**A target density of states near the Fermi level among sheets that contain selenium**

We searched 8 sheets that contain selenium for a density of states near the Fermi level of 0.389 states/eV per atom (tolerance 0.010 states/eV per atom), calculating one candidate after another with vdW-DF-cx in SIESTA. Earlier calculations give the mean nearest-neighbour distance of each candidate:

\begin{tabular}{lrr}
\hline
candidate & form & mean nearest-neighbour distance (Å) \\
\hline
VPt2Se6 & single layer & 2.539 \\
Pt3Te2Se4 & 2 layers & 2.600 \\
ScGeSbSe4 & single layer & 2.713 \\
VMoSe4 & single layer & 2.517 \\
HfTaSe4 & 3 layers & 2.628 \\
HfMoSe4 & single layer & 2.600 \\
NbMoSe4 & 2 layers & 2.570 \\
ZrTeSe & single layer & 2.759 \\
\hline
\end{tabular}

For sheets that contain selenium, earlier results show that a larger mean nearest-neighbour distance mostly goes with a lower density of states near the Fermi level. The choice of candidate follows this.

The first candidate is VPt2Se6, with a density of states near the Fermi level of 0.595 states/eV per atom.

The result is above the target, so we moved to HfTaSe4, whose mean nearest-neighbour distance is larger at 2.628 Å. It gives 0.385 states/eV per atom.

So this is the one, and the search is complete after two runs.